# Search over volume per atom for the pressure of AlN (rock salt)

The volume per atom giving AlN (rock salt) a pressure of 19.7 GPa (within 2.0 GPa) is sought. Each run uses PBEsol+D3(BJ) in VASP. Runs are available only at 7.614, 7.739, 7.776, 7.857, 7.938, 8.262, 8.343, 8.421 and 8.586 Å³.

Run 1, at 8.421 Å³: -10.1 GPa. The result is too low, and a smaller volume means a higher pressure. That points to 8.343 Å³, which was run next and gives -7.9 GPa. A line through the last two results gives about 7.364 Å³. Nearest setting is 7.614 Å³, result 19.0 GPa. This is within the tolerance around the target of 19.7 GPa, so the search ends here after three runs.